We look for the biaxial strain in the (11-20) plane at which HfZn2SnO6 (R3) has a density of 7.23 g/cm³, within 0.01 g/cm³. The runs use MACE-MPA-0 in MACE. The search is limited to -0.8, 0, +0.8 and +1.6 %. Runs at other settings are not possible.

First run: 0 %, giving 7.30 g/cm³. Because stretching a crystal usually lowers its density, a result that is too high calls for a move toward +1.6 %. That run gives 7.16 g/cm³. A linear estimate from the last two runs points to about +0.80 %. We run the nearest setting, +0.8 %, and get 7.23 g/cm³. That matches 7.23 g/cm³ within the tolerance, and the search is done.